This workflow looks for the strain along the line at right angles to a shortest lattice vector under uniaxial stress that brings the minimum direct gap of WMoS4 (single layer) to 1.713 eV, allowing a deviation of 0.010 eV, and answers the question with PBEsol calculations in GPAW 26.7.0. Calculations are limited to a fixed set of settings, namely 0, +1.5, +3 and +6 %.

At 0 %, the starting point, the result is 1.806 eV. With the starting setting at the edge of what is available and its result above the target, the search can only proceed in one direction. It moves to +3 %, where the calculation returns 1.679 eV.

Following a straight line through the previous two runs, the target should lie near +2.2 %. The nearest setting that can be used is +1.5 %, and it yields 1.746 eV. Because the results for the neighbouring settings +1.5 % and +3 % bracket the target of 1.713 eV without either lying within the tolerance, no setting is selected. The nearer one is +1.5 %, which gives 1.746 eV. A straight line through both results meets the target at approximately +2.2 %.